The aim is to find, among 12 crystals that contain cadmium, a crystal whose Young's modulus is 111.27 GPa to within 3.00 GPa. Each candidate is calculated in turn with SevenNet-l3i5 using SevenNet.

For each candidate, the mean nearest-neighbour distance is known from previous calculations and is shown below.

| candidate | structure | mean nearest-neighbour distance (Å) |
|---|---|---|
| Zn3CdSe2S2 | P3m1 | 2.44 |
| HfTiCd2O6 | R3 | 2.04 |
| CdPbSeS | R3m | 2.86 |
| Al4CdSnO8 | F-43m | 2.01 |
| ZnCdGeSnO6 | R3 | 2.00 |
| MgZn2CdO4 | P1 | 2.02 |
| Cd3HgTeS3 | Cm | 2.61 |
| Li2ZnCdF6 | R3 | 2.01 |
| MgZn7Cd2Te10 | Pm | 2.71 |
| CdPb5Se2S4 | C2/m | 2.87 |
| Sr5CdO6 | Pmmm | 2.54 |
| Cs2CdF4 | I4/mmm | 2.48 |

For crystals that contain cadmium, earlier results show that the Young's modulus is mostly lower where the mean nearest-neighbour distance is larger, so the search follows that trend.

The search begins with Cd3HgTeS3, for which the Young's modulus is 36.77 GPa. That is too low, so the next candidate should have a mean nearest-neighbour distance that is smaller: ZnCdGeSnO6, with 2.00 Å. It gives 110.17 GPa. This is the crystal we were looking for, so the search stops here.